Using the unnamed code with r2SCAN, we search for the biaxial strain in the (001) plane that brings the density of TaWN2 (Pmm2) to 15.746 g/cm³ within 0.030 g/cm³. Calculations are available only at -1.5, -0.75, 0, +0.75 and +1.5 %.

At 0 %, the initial calculation yields 15.583 g/cm³. -0.75 % is chosen next because the value is too low and stretching a crystal usually lowers its density. This run gives 15.744 g/cm³. The search is complete after two runs, since this value matches the target within the tolerance.